For MoSeS (single layer), the question is which biaxial strain in its plane brings the band gap to 0.551 eV, within 0.040 eV. Runs with GFN1-xTB in tblite 0.8.0 settle it. Calculations are available only at the following settings: 0, +1.5, +3 and +6 %.

The search starts at 0 %, where the calculation gives 1.268 eV. A value that is too high at the very edge of the range leaves only one side to search. Of the settings on that side, +1.5 % comes next. It gives 1.040 eV. The last two runs, joined by a straight line, point to roughly +4.7 %. At +6 %, the nearest available setting, the result is 0.540 eV. This lies within the tolerance of the target, so the search ends after three runs.